Finding the share of I replaced by Cl that gives MgI2 (CdI2 type) a set mean nearest-neighbour distance

The mean nearest-neighbour distance of MgI2 (CdI2 type) depends on the share of I replaced by Cl. We look for the setting that gives 2.4956 Å, within 0.0100 Å. Each run uses r2SCAN+D3(BJ) in VASP 6.6.1. Only a fixed set of settings is available: 0, 16.7, 83.3 and 100 %.

Run one uses 16.7 % and yields 2.7445 Å. Too high. To find the direction we need a second point. At 83.3 % the result is 2.5272 Å. The last two runs give a linear estimate of about 93 %. We choose 100 %, the closest setting, and find 2.4904 Å. Target met: 100 % yields 2.4904 Å. This takes three runs.